At which strain along [010] under uniaxial stress does the volume per atom of TaNbO5 (C2/m) come to 13.61 Å³, within 0.02 Å³? Calculations with r2SCAN in VASP are used to answer this. Calculations are available only at the following settings: -3.6, -2.4, -1.2 and 0 %.

A first calculation at 0 % gives 13.84 Å³. It is known that stretching a crystal usually gives it more volume. With the current value too high, the next run therefore uses -1.2 % and returns 13.73 Å³.

The last two runs, joined by a straight line, point to about -2.5 %. The nearest setting that can be used is -2.4 %, giving 13.62 Å³. This is within the tolerance, and the search ends after three runs.